The aim is to find, among 11 point defects in crystals that contain selenium, a crystal whose change in volume per atom is 2.3 %, to within 0.2 %. Candidates are calculated one after the other using PBE+D3(BJ) in the unnamed code.

From earlier calculations, the candidates have the following values of distance to the site's neighbours.

```
candidate   crystal structure                                                              defect  mean distance to neighbours (Å)
Pt3Se4S2                 P3m1                                           P-doped, cell of 36 atoms                           2.4229
ZrPtSe2S2               P-3m1                                           P-doped, cell of 48 atoms                           2.5555
Pd2Te2SeS                P3m1                                           N-doped, cell of 36 atoms                           2.2159
GaIn3Se3S                P3m1  As-doped, −3% biaxial strain in the (0001) plane, cell of 32 atoms                           2.5720
TaMo3Se2S6                 Pm                                          Br-doped, cell of 24 atoms                           2.6045
ZrSn2SeS5                P3m1                                                            2.86% As                           2.6765
Ga3InSe4                 P3m1                                                            16.7% Sn                           2.7428
GeSnSe2S2                  Pm                                          Bi-doped, cell of 24 atoms                           2.7928
TaMoSe4                 P-6m2                                           I-doped, cell of 24 atoms                           2.7372
TaWSe3S                  P3m1                                           V-doped, cell of 24 atoms                           2.4595
ZrSeS                    C2/m                                                             8.33% N                           2.0536
```

Among point defects in crystals that contain selenium, a larger distance to the site's neighbours has mostly gone with a larger change in volume per atom in earlier results. That is a useful guide for picking the next candidate. The search starts with N-doped Pd2Te2SeS, which gives -1.8 %. Too low. Moving to a larger distance to the site's neighbours, the next choice is Bi-doped GeSnSe2S2 (2.7928 Å), which yields 2.6 %. Drawing a straight line through the two latest results, the target should lie near a distance to the site's neighbours of 2.7535 Å. The closest remaining candidate is Ga3InSe4 with 16.7% Sn (2.7428 Å), which yields 2.3 %. This crystal is within the tolerance, and the search is complete.